For ZrHfGe2O8 (I-4m2), the biaxial strain in the (001) plane is varied until the mean nearest-neighbour distance comes within 0.0020 Å of 1.7997 Å, with each setting calculated in VASP at the PBEsol level. No setting other than -4.5, -3, -1.5 and 0 % can be used in a run.

At -4.5 %, a value of 1.7806 Å is obtained in the first run. The next setting is -1.5 %, since the value so far is too low and stretching a crystal usually moves its atoms apart. The run with -1.5 % returns 1.8006 Å. With this result inside the tolerance, the search is complete after two runs.